# Finding the strain along [100] under uniaxial stress at which CdZnS2 (P-4m2) reaches a given minimum direct gap

Here it is shown how the strain along [100] under uniaxial stress can be found at which the minimum direct gap of CdZnS2 (P-4m2) equals 2.20 eV to within 0.01 eV. Each run is a calculation with G0W0@PBE in VASP. Before these calculations, the crystal structures had been relaxed with PBE. It should be kept in mind that runs are possible at -4.5, -3, -1.5 and 0 % and at no other settings.

A value of 2.11 eV is found in the first run, which is made at -3 %. So far the value is too low. One run is not enough to show which way to go, so the calculation is repeated at -4.5 %, giving 2.04 eV. From the last two runs, a straight line gives about -1.1 % for the target. The closest available setting, -1.5 %, is chosen, and 2.16 eV is found. If a straight line is drawn through the last two results, the target is reached at about -0.5 %. The run is made at the nearest available setting, 0 %, and gives 2.20 eV. This is within the tolerance, so the search is complete.